**Selecting from crystals that contain niobium by minimum direct gap**

Using G0W0@LDA in ABINIT 10.8.3, we calculate the minimum direct gap of 12 crystals that contain niobium one after the other until one reaches 3.03 eV within 0.10 eV. The crystal structures used here come from an earlier relaxation with PBEsol. We know the mean atomic mass of all candidates in advance, as the table below shows.

| candidate | structure | mean atomic mass (u) |
|---|---|---|
| AgNbO3 | cubic perovskite | 49.8 |
| LiNbO3 | R3m | 29.6 |
| KNbO3 | cubic perovskite | 36.0 |
| KNbO3 | Pm | 36.0 |
| LiNbO3 | Amm2 | 29.6 |
| NbTlO4 | Cmmm | 60.2 |
| KNbO3 | Amm2 | 36.0 |
| NbInO4 | Cmmm | 45.3 |
| RbNbO3 | Amm2 | 45.3 |
| NbGaO4 | Cmmm | 37.8 |
| NbSbO4 | Cmmm | 46.4 |
| KNbO3 | R3m | 36.0 |

The choice of the next candidate follows a trend seen in earlier results for crystals that contain niobium: a higher mean atomic mass mostly comes with a smaller minimum direct gap. The first candidate is KNbO3 (Pm), and its minimum direct gap comes out as 4.22 eV. The value lies above the target. We therefore choose NbInO4, with a higher mean atomic mass of 45.3 u, and obtain 3.48 eV. Drawing a straight line through the two latest results, we expect the target at a mean atomic mass of roughly 51.0 u. AgNbO3, with 49.8 u, lies nearest among the rest. It yields 3.10 eV. The crystal therefore satisfies the condition, and the search stops here.